The question here is which biaxial strain in the (100) plane brings the maximum zone-centre phonon frequency without LO shift of TiCu (P4/nmm) to 304 cm⁻¹, within 1 cm⁻¹. We answer it with PET-OMAD-S calculations in UPET 0.3.1. Runs are possible at -2.4, -1.2, 0, +1.2 and +2.4 %, and at no other settings.

The first run, at -2.4 %, gives 311 cm⁻¹. The opening run sat at one end of the range of settings, and its value was too high. With only one direction left to explore, we move to -1.2 %, which produces 308 cm⁻¹. The linear estimate from the last two runs is about +0.4 %. The nearest setting to that is 0 %, and the run there gives 304 cm⁻¹. With this result inside the tolerance, the search is complete after three runs.